This search goes through 14 crystals of space group I4/mmm to find one with a density of 2.7 g/cm³, within 0.4 g/cm³. The density is calculated with PBEsol in Quantum ESPRESSO, one candidate at a time. The following table shows the mean atomic mass of each candidate, known in advance.

| candidate | mean atomic mass (u) |
|---|---|
| TiAl3 | 32 |
| Sr2CrO4 | 42 |
| TaAl2 | 78 |
| Ca5Se4O | 53 |
| Ge | 73 |
| Ba2FeF6 | 49 |
| Y2Sc3N5 | 38 |
| Ca2ZnP2 | 41 |
| GaIn2Ag12Sn | 107 |
| Na3Li2F5 | 18 |
| Hg | 201 |
| Hf2Hg | 186 |
| FeNi3 | 58 |
| Zr2N2O | 45 |

What do earlier results for crystals of space group I4/mmm tell us? Mostly, a higher mean atomic mass goes together with a higher density, and we will let this guide the choice.

As a first try, TiAl3 gives 3.4 g/cm³. That is too high, so next is a crystal with a lower mean atomic mass: Na3Li2F5, at 18 u. It gives 2.7 g/cm³. Here we have found the crystal we wanted, after two runs.